# The biaxial strain in the (001) plane at which Ni2Pd2Si3Ge (Pm) attains a chosen density

Using UPET with PET-OMat-S, we looked for the biaxial strain in the (001) plane at which Ni2Pd2Si3Ge (Pm) attains a density of 7.026 g/cm³, accepting results within 0.010 g/cm³. Runs are available at -1.5, 0, +1.5 and +3 % and at no other settings.

Beginning at 0 %, we find 7.198 g/cm³.

The value so far is too high. Since stretching a crystal usually lowers its density, the next run moved to +3 %, which gave 7.023 g/cm³.

This meets the target of 7.026 g/cm³ within the tolerance, which concludes the search.

For exactly 7.026 g/cm³, interpolating between the runs gives a setting of about +2.95 %.